The target is a Fermi velocity of 11.01 ×10⁵ m/s for HfN (rock salt), with a tolerance of 0.02 ×10⁵ m/s. The pressure is varied between runs, each calculated with PBE in SIESTA 5.4.2. At settings other than 0, 3, 6 and 12 GPa, no runs could be done.

Starting at 0 GPa, one obtains 10.91 ×10⁵ m/s. The first run was made at one end of the available range of settings, and its value was too low. Only settings on one side therefore remain, and the next run, at 6 GPa, gives 11.13 ×10⁵ m/s.

A straight line through the last two runs reaches the target at about 2.7 GPa. The nearest available setting is 3 GPa, which gives 11.02 ×10⁵ m/s. The deviation from the target is now within the tolerance, and the search is concluded.